Finding the share of Ga replaced by In that gives AlGa5N6 (P31m) the right band gap

The aim here is to find the share of Ga replaced by In at which the band gap of AlGa5N6 (P31m) reaches 0.604 eV, within 0.100 eV. Calculations with r2SCAN in VASP 6.6.1 provide the answer. Runs are available at 0, 20, 60, 80 and 100 % and at no other settings.

To begin with, a run at 0 % gives 2.718 eV. The search began at the edge of the range, where the result turned out too high. That narrowed the options to settings on one side only, and the following run, with 20 %, gives 2.195 eV. Fitting a straight line to the last two points puts the target near 81 %. At 80 %, the nearest setting available, the result is 1.007 eV. The last step went the right way but not far enough, so the next run goes further, to 100 %. It gives 0.624 eV. This result is close enough to the target of 0.604 eV, and the search stops.